At which biaxial strain in the (0001) plane does the volume per atom of AlBAs2 (R3m) reach 18.544 Å³, within 0.030 Å³? To answer this I ran calculations with PBE in CP2K. Only the settings -2.25, -1.5, -0.75 and 0 % can be run, and no values in between.

A first run at 0 % gave a value of 18.756 Å³.

It is known that stretching a crystal usually gives it more volume. As the value was too high, the next run used -0.75 %, and the result was 18.524 Å³.

With this result the target is met within the tolerance, after two runs.